### The strain along [1-100] under uniaxial stress needed for a given transverse strain of Ba3Si6N2O12 (P-3)

At which strain along [1-100] under uniaxial stress does the transverse strain of Ba3Si6N2O12 (P-3) reach 0.5 %, within 0.1 %? Calculations with r2SCAN in VASP answer the question. Calculations are available only at -2, -1, +1 and +2 %.

The search begins at +1 %, which gives −0.3 %. The value found up to this point is too low. A crystal that is stretched in one direction usually shrinks across it, so the search moves to −2 %, where the result is 0.6 %.

The target is reached within the tolerance, and the search finishes here. An interpolation between runs places exactly 0.5 % at about −1.67 %.